Using the unnamed code with r2SCAN, runs at several values of the share of As replaced by P are made until the lattice parameter c of Al2SbAs (P3m1) is within 0.0080 Å of 6.8766 Å. Runs are available only at the following settings: 0, 33.3, 66.7 and 100 %.

A first run at 0 % yields 6.8988 Å. A first run at the edge of the range gave too high a value. There is nothing further out to try, so the search moves inward to 33.3 %, which yields 6.8605 Å. The search ends without a match. Settings 0 % and 33.3 % are neighbours, and the target of 6.8766 Å falls between their results, yet both miss the tolerance. The nearer one is 33.3 %, which gives 6.8605 Å. Drawing a straight line between the two results puts 6.8766 Å at roughly 19 %.